For HfWMoN3 (Imm2), which pressure gives a volume per atom of 11.350 Å³ within 0.020 Å³? Calculations with PET-OMat-S in UPET answer this. Results can be obtained only for 0, 2.5, 5 and 7.5 GPa.

The first run is at 5 GPa. It gives 11.126 Å³. It is known that pressure lowers the volume per atom. The value is too low, so 2.5 GPa is the next setting. It gives 11.232 Å³. A linear estimate puts the target near -0.3 GPa. The run at 0 GPa, the nearest available, gives 11.348 Å³. That meets the target of 11.350 Å³ within the tolerance. No further runs are needed.